### Finding a crystal with a chosen elastic constant C12 among crystals that contain scandium

This section records a search among 12 crystals that contain scandium for one with an elastic constant C12 of 77.24 GPa, with a tolerance of 6.00 GPa. Candidates are calculated one after another with LDA using CP2K. The following table lists the formation energy of the candidates, drawn from calculations carried out earlier.

```
candidate          formation energy (eV/atom)
ScAlN2 (R-3m)                          −1.963
ScZnInO4 (R3m)                         −2.453
ScAsTe2Se (R3m)                        −0.766
ScInGeTe4 (R3m)                        −0.545
ScSbSe3 (R3m)                          −0.979
YScN2 (P4/mmm)                         −2.196
ScGa2InO6 (P-3m1)                      −2.505
Sc2AlN3 (P-3m1)                        −2.100
ScS (rock salt)                        −2.237
Sc2AlN3 (I-4m2)                        −1.848
Sc2Ge2Te5 (P-3m1)                      −0.708
Sc2Se3 (R-3m)                          −1.735
```

For crystals that contain scandium, previous results indicate that the formation energy and the elastic constant C12 tend to move in opposite directions, a higher formation energy mostly accompanying a lower elastic constant C12. The next candidate is chosen with this in mind.

For ScAsTe2Se, the first candidate, the elastic constant C12 comes out at 27.80 GPa. That falls short, so the next candidate is Sc2Se3, with a lower formation energy of −1.735 eV/atom. The calculation gives 27.04 GPa. With Sc2Se3 the result moves the wrong way, so the formation energy is only a rough guide. The search continues from here. Since the result falls short of the target, ScZnInO4 is chosen next for its lower formation energy of −2.453 eV/atom. Its value is 168.85 GPa. A straight line through the last two results puts the target at a formation energy of about −1.989 eV/atom. Of the candidates left, ScAlN2 comes closest (−1.963 eV/atom), and it gives 132.32 GPa. This is too high, so the next candidate has a higher formation energy: Sc2AlN3 (I-4m2), with −1.848 eV/atom. It gives 76.51 GPa. Being within the tolerance, this crystal satisfies the search, and no further candidates are examined.